For ZrTi4N5 (I4/m), we ask which strain along [100] under uniaxial stress gives a density of 6.10 g/cm³, with a tolerance of 0.01 g/cm³, and answer it with PBEsol runs in the unnamed code. Runs can be performed at -4.5, -3, -1.5 and 0 %, but not at any intermediate setting.

A first run at 0 % gives 5.94 g/cm³. The result so far is too low. Since stretching a crystal usually lowers its density, we move to -1.5 %, which gives 6.00 g/cm³. By a linear estimate the target lies near -4.0 %. The nearest setting we can use is -4.5 %, which gives 6.10 g/cm³. This matches the target of 6.10 g/cm³ within the tolerance, so the search ends.